The goal is a density of 2.61 g/cm³ for SiO2 (P3_221), within 0.01 g/cm³. We change the strain along [1-100] under uniaxial stress and calculate the density with PBEsol, using VASP 6.6.1. Pick the setting from this list: -3, -1.5, 0, +1.5 and +3 %. Other values cannot be run.

We start at 0 %. The result is 2.58 g/cm³. With -1.5 % we get 2.61 g/cm³. We chose this setting because the last value was too low and stretching a crystal usually lowers its density. This is close enough to 2.61 g/cm³. We stop after two runs.